## Finding the strain along [100] under uniaxial stress that gives ZrHfSi2O8 (C222) a target uniaxial stress

At which strain along [100] under uniaxial stress does the uniaxial stress of ZrHfSi2O8 (C222) reach -1.897 GPa, within 0.200 GPa? I answer this with PET-OMAD-S calculations in UPET. Runs were possible only at -1, -0.5, +0.5 and +1 %, so the answer is limited to these settings.

At +0.5 %, the first result is 0.891 GPa.

The last result was too high. Since more stretching needs more tensile stress, the target lies toward -0.5 %, and that run gave -0.971 GPa.

From a straight line through the last two points, the target should lie at about -1.00 %. The closest setting I can use is -1 %, and it gives -1.914 GPa.

This result is within the tolerance, which ends the search after three runs.